At which pressure does the density of states near the Fermi level of Pt (fcc) reach 1.686 states/eV per atom, within 0.006 states/eV per atom? This is determined by calculations with rSCAN in GPAW. Calculations can be carried out at 0, 5, 10 and 15 GPa and at no other settings.

Run 1, at 15 GPa: 1.648 states/eV per atom.

5 GPa was chosen next, because the first run, made at one end of the range, had given a value that was too low and left settings on only one side. It gave 1.724 states/eV per atom.

By a straight line through the two latest results, the target lies at about 10.0 GPa. The run at 10 GPa, nearest to it, gives 1.684 states/eV per atom.

Result accepted: 10 GPa gives 1.684 states/eV per atom, after three runs in all.